The band gap is to be 2.450 eV, within 0.100 eV, for one of 9 crystals that contain rubidium. Candidates are calculated singly with vdW-DF-cx, using SIESTA.

We begin with the formation energy of each candidate, known from earlier calculations.

| candidate | formation energy (eV/atom) |
|---|---|
| RbLaMgMoO6 (F-43m) | -2.8104 |
| CsRb3Cl4 (Im-3m) | -2.3960 |
| RbTiCuN2 (P-4m2) | -0.8494 |
| RbSr3AsSe2 (P4/mmm) | -1.4414 |
| Rb3Cr2AgO8 (P-3m1) | -2.0043 |
| RbVCuN2 (P-4m2) | -0.5292 |
| RbCdSb (P4/nmm) | -0.4554 |
| Rb2AgPdF6 (Fm-3m) | -2.1648 |
| Rb5NaSe3 (P-62m) | -1.0767 |

Earlier results for crystals that contain rubidium show that those with a higher formation energy mostly have a smaller band gap. This guides the choice.

Starting with Rb5NaSe3, the calculated band gap is 1.107 eV. Too low, so Rb3Cr2AgO8 is tried next, with its lower formation energy of -2.0043 eV/atom. Result: 2.465 eV. We have found the crystal matching 2.450 eV, after two runs.